The volume per atom of NaCl (rock salt) as a function of share of Cl replaced by F, with a search for a target value

The question is which share of Cl replaced by F brings the volume per atom of NaCl (rock salt) to 23.24 Å³ within 0.50 Å³. I calculate this with PBE in SIESTA 5.4.2. Runs were possible only at 0, 25, 50, 75 and 100 %, so the answer is limited to these settings.

The run at 50 % comes first and gives 18.94 Å³. As the value is too low and one run leaves the direction open, my second run is at 25 %, with 21.29 Å³.

A straight line through the last two runs reaches the target at about 4 %. The nearest available setting is 0 %, which gives 23.28 Å³. It meets the target of 23.24 Å³ within the tolerance, so I made no further runs.

I collect the runs from this section in the following table, in chronological order.

| share replaced (%) | volume per atom (Å³) |
|---|---|
| 50 | 18.94 |
| 25 | 21.29 |
| 0 | 23.28 |